For Al3SbAsP (P3m1), the pressure is to be found at which the density equals 3.80 g/cm³ within 0.02 g/cm³. To this end, a series of calculations is performed in GPAW with PBE. Runs were possible at 0, 2, 4, 6 and 8 GPa only, and the discussion below is confined to these settings.

At 2 GPa, the initial calculation yields a value of 3.57 g/cm³. At 4 GPa, the calculation gives 3.66 g/cm³. This setting was selected because the preceding value was too low and because pressure raises the density.

From the last two runs, a linear estimate gives about 7.1 GPa. Of the available settings, 8 GPa lies closest, and it yields 3.83 g/cm³. With the target bracketed by the runs at 4 GPa and 8 GPa, the next setting, 6 GPa, is taken from between them. It yields 3.75 g/cm³. The results for the adjacent settings 6 GPa and 8 GPa bracket the target of 3.80 g/cm³, and no setting lies between them. Since neither result is within the tolerance, the search concludes without success. The best available setting is 8 GPa, which gives 3.83 g/cm³, while linear interpolation places the target at about 7.2 GPa.